The aim is to find the biaxial strain in the (100) plane at which GaAl3As4 (Amm2) attains a volume per atom of 23.291 Å³, to within 0.080 Å³. Calculations with PET-MAD-S 1.6 in UPET provide the answer. We restrict the runs to -2.4, -1.2, 0, +1.2 and +2.4 %, and no intermediate settings are computed.

A first run at 0 % returns 22.895 Å³.

The value so far is too low. Since stretching a crystal usually gives it more volume, the search moves to +1.2 %, which gives 23.291 Å³.

This is within the tolerance of the target value, so the search ends.